Finding the pressure that sets the density of WS2 (2H-MoS2 type)

This search finds the pressure for which the density of WS2 (2H-MoS2 type) equals 7.7 g/cm³ within 0.1 g/cm³. Calculations: PBE+D3(BJ), the unnamed code. Calculations exist for -2, -1, 0, 0.9, 2.1, 4.5, 9, 15, 22.5 and 30 GPa and for no other settings.

A first calculation at 0 GPa returns 7.9 g/cm³. So far the result is too high. We know that pressure raises the density. This points to -2 GPa, which gives 7.4 g/cm³. A straight line through the last two runs reaches the target near -0.80 GPa. The closest available setting is -1 GPa, which gives 7.7 g/cm³. That is close enough to 7.7 g/cm³. The search stops after three runs.